**Finding a specified ionisation energy among films with (110) faces**

We look for a crystal among 11 films with (110) faces whose ionisation energy is 5.972 eV, to within 0.090 eV. Each candidate is calculated separately with PBEsol+D3, using SIESTA. For each candidate, the mean nearest-neighbour distance is known from previous calculations, as listed here.

```
candidate,crystal structure,film,mean nearest-neighbour distance (Å)
RbCl(110),CsCl type,11.0 Å,3.3278
In2Ge2O7(110),C2/m,5.3 Å,1.8491
AlAs(110),zinc blende,10.1 Å,2.4498
CdTe(110),zinc blende,4.6 Å,2.7582
ZnO(110),zinc blende,4.8 Å,1.8993
GaCuSe2(110),I-42d,7.9 Å,2.3791
ZnS(110),zinc blende,5.8 Å,2.2863
RbI(110),CsCl type,9.2 Å,3.7492
Sn2IF3(110),Cmcm,4.1 Å,2.3191
ZnF2(110),rutile,6.8 Å,1.9683
Zn2CdO3(110),Cmc2_1,10.1 Å,1.9689
```

The choice is guided by earlier results for films with (110) faces. In those, crystals with a larger mean nearest-neighbour distance mostly show a lower ionisation energy.

The first candidate is ZnF2(110). Its ionisation energy comes out as 8.360 eV.

That is too high, so a crystal with a larger mean nearest-neighbour distance is next: RbCl(110), with a mean nearest-neighbour distance of 3.3278 Å. It gives 5.118 eV.

A straight line through the two latest points gives a mean nearest-neighbour distance of about 2.9697 Å. The nearest candidate left is CdTe(110) (2.7582 Å), which gives 5.362 eV.

We are below the target and go to a smaller mean nearest-neighbour distance: the calculation for GaCuSe2(110), with a mean nearest-neighbour distance of 2.3791 Å, yields 5.135 eV.

Against expectation, the value for GaCuSe2(110) moved away from the target. We keep in mind that the mean nearest-neighbour distance is only a rough guide and carry on. Since we are below the target, we move to a smaller mean nearest-neighbour distance. ZnS(110), at 2.2863 Å, gives 6.028 eV.

The search is complete: this is the crystal we were after, found after five runs.